## Adjusting the share of S replaced by Se to set the volume per atom of NbCu3S4 (P-43m)

Calculations with PBEsol in VASP were made to find at which share of S replaced by Se the volume per atom of NbCu3S4 (P-43m) would come to 20.0 Å³, with a tolerance of 0.1 Å³. No settings other than 0, 25, 50, 75 and 100 % could be used for the runs.

At 100 %, the first calculation yielded 21.9 Å³. The first run used the extreme setting at one end of the available range, and its value was already too high. Only settings on one side of it could therefore bring the value down, and the next run used 50 %, which gave 20.9 Å³.

The last two runs, joined by a straight line, pointed to about 5 %. The next run was therefore made at 0 %, the nearest setting available, and gave 20.0 Å³. This lay within the tolerance of the target, and the search ended there after three runs.

The runs described above are listed in the table below in the order in which they were carried out.

```
share replaced (%)  volume per atom (Å³)
100                                 21.9
50                                  20.9
0                                   20.0
```